The aim is a crystal with a density of 2.658 g/cm³, within 0.300 g/cm³, chosen from 16 crystals of two elements. Candidates are calculated one by one with BLYP+D4 in GPAW. The following table gives the mean atomic mass of the candidates, which is known beforehand.

| candidate | structure | mean atomic mass (u) |
|---|---|---|
| MoTe2 | P6_3/mmc | 117.0 |
| SiC | wurtzite | 20.0 |
| SnO2 | rutile | 50.2 |
| BeTe | zinc blende | 68.3 |
| CdS | zinc blende | 72.2 |
| CdSe | wurtzite | 95.7 |
| AgBr | rock salt | 93.9 |
| MgSi | P4/mmm | 26.2 |
| HfN | rock salt | 96.2 |
| CdTe | zinc blende | 120.0 |
| GaN | rock salt | 41.9 |
| CaSe | zinc blende | 59.5 |
| PtSe2 | CdI2 type | 117.7 |
| HfTe2 | CdI2 type | 144.6 |
| WS2 | P6_3/mmc | 82.7 |
| GaN | wurtzite | 41.9 |

I rely on a pattern seen earlier for crystals of two elements: those with a higher mean atomic mass mostly show a higher density.

For HfTe2, the first candidate, I find 7.881 g/cm³.

That is too high, so I turn to a crystal with a lower mean atomic mass: CdS, at 72.2 u. It gives 4.722 g/cm³.

Drawing a straight line through the two latest points, I expect the target at a mean atomic mass of about 24.9 u. I take MgSi, at 26.2 u, the nearest one left, and obtain 2.509 g/cm³.

This is close enough to the target of 2.658 g/cm³, so I stop here with this crystal after three runs.